# A survey of films that contain tellurium for a chosen electron affinity

We seek, among 13 films that contain tellurium, a crystal whose electron affinity equals 3.871 eV to within 0.050 eV, calculating the electron affinity of each candidate in turn with GPAW 26.7.0 using HSE06@PBE. Structural relaxation preceded the calculations and was performed with LDA.

Previous calculations have established the band gap for each candidate, and the table that follows gathers these results.

| candidate | crystal structure | film | band gap (eV) |
|---|---|---|---|
| GeSnTe2(010) | Cm | 6.4 Å | 0.564 |
| Cs2TeCl6(111) | Fm-3m | 17.4 Å | 3.248 |
| YBiTeO2(100) | I4mm | 7.8 Å | 1.955 |
| SnPbTe2(11-20) | R-3m | 8.9 Å | 0.924 |
| ZnHg2Te2S(010) | – | 13 Å, S at the surface | 0.918 |
| MgSnTeS(11-20) | R3m | 18.3 Å | 0.809 |
| ZnHg2Te3(010) | – | 13 Å, Te at the surface | 1.417 |
| AlAgTe2(110) | I-42d | 8.8 Å | 2.102 |
| Zn2CdHg2Te5(010) | Cm | 6.6 Å | 2.045 |
| Pb3TeSeS(11-20) | P3m1 | 6.4 Å | 0.793 |
| Zr2TeSO2(100) | P2_1 | 11.6 Å | 2.082 |
| AgInTe2(110) | I-42d | 6.7 Å | 1.289 |
| Ge5Te4S(010) | Cm | 6.1 Å | 0.746 |

Earlier results for films that contain tellurium show that those with a larger band gap mostly have a smaller electron affinity, and this trend guided the choice of candidates.

Calculated first, MgSnTeS(11-20) has an electron affinity of 3.446 eV.

Too low a result leads next to GeSnTe2(010), whose band gap of 0.564 eV is smaller, and the calculation gives 4.033 eV.

A straight line through the last two results puts the target at a band gap of about 0.632 eV. Of the remaining candidates, Ge5Te4S(010) comes nearest with 0.746 eV, and it gives 4.081 eV.

With Ge5Te4S(010) the search moves away from the target, which indicates that the band gap alone does not decide the outcome. As the result exceeds the target, the search turns to a crystal with a larger band gap, namely Pb3TeSeS(11-20) (0.793 eV), and obtains 3.883 eV.

As this result meets the target within the tolerance, this crystal is the one being looked for, and the search was complete after four runs.